# Picking a crystal from crystals that contain platinum by its Fermi velocity

Which of 12 crystals that contain platinum has a Fermi velocity of 10.1 ×10⁵ m/s, within 0.2 ×10⁵ m/s? To find out, the Fermi velocity is calculated with PBEsol in GPAW 26.7.0, one candidate at a time. The crystal structures used here had previously been brought to equilibrium with r2SCAN.

The table below lists the mean atomic mass of each candidate, which is already known.

```
candidate,structure,mean atomic mass (u)
PtSi,wurtzite,111.58
Al2Pt,antifluorite,83.01
PtS,wurtzite,113.57
PtSi,NiAs type,111.58
Pt3Sn,Cu3Au type,175.99
PtBi2,CdI2 type,204.35
PtSi,CsCl type,111.58
PtSi,zinc blende,111.58
PtS,rock salt,113.57
PtS,zinc blende,113.57
TaPtIrW,Pmm2,188.02
InPt3,Cu3Au type,175.01
```

Past results for crystals that contain platinum suggest that a higher mean atomic mass mostly comes with a lower Fermi velocity. The search leans on that tendency when picking candidates.

1. The first candidate is Pt3Sn, and its Fermi velocity comes out at 3.1 ×10⁵ m/s.
2. The value lies below the target. A lower mean atomic mass is needed, and Al2Pt, with 83.01 u, gives 10.0 ×10⁵ m/s.

This result is close enough to the target of 10.1 ×10⁵ m/s, which makes this crystal the one sought.